At which biaxial strain in the (11-20) plane does the volume per atom of Al2Ga2InP5 (R3m) reach 22.13 Å³, within 0.10 Å³? Calculations with PBE in CP2K 2026.2 answer this. Calculations are available only at -3, 0, +1.5 and +3 %.

The search starts at +3 %, which gives 23.08 Å³.

So far the result is too high, and stretching a crystal usually gives it more volume. The search therefore continues with 0 %, giving 22.07 Å³. That lies close enough to the target of 22.13 Å³, and the search stops here.